Screening crystals that contain indium for a specified band gap

Which of 8 crystals that contain indium has a band gap of 0.531 eV, within 0.060 eV? The band gap is calculated for one candidate at a time with r2SCAN in GPAW.

Candidates and their formation energy, from prior calculations:

| candidate | structure | formation energy (eV/atom) |
|---|---|---|
| In2ICl | P4/mmm | -0.7121 |
| Ga5In2As7 | Cm | -0.4248 |
| RbKLiInCl6 | F-43m | -1.9063 |
| In2Ag2Au3Sb3 | Pm | 0.0232 |
| InAuSe2 | R3m | -0.2162 |
| ZnInCuSe3 | Cm | -0.6442 |
| Ga3InCd2S8 | C2 | -0.8122 |
| InAuPdSn | F-43m | -0.0133 |

Trend from earlier results, limited to crystals that contain indium: higher formation energy, mostly smaller band gap. Candidates are picked accordingly.

Run 1 is RbKLiInCl6. Its band gap is 3.598 eV. The value is above the target, so Ga5In2As7 comes next. Its formation energy, -0.4248 eV/atom, is higher, and its result is 0.551 eV. It matches the target of 0.531 eV. Search complete after two runs.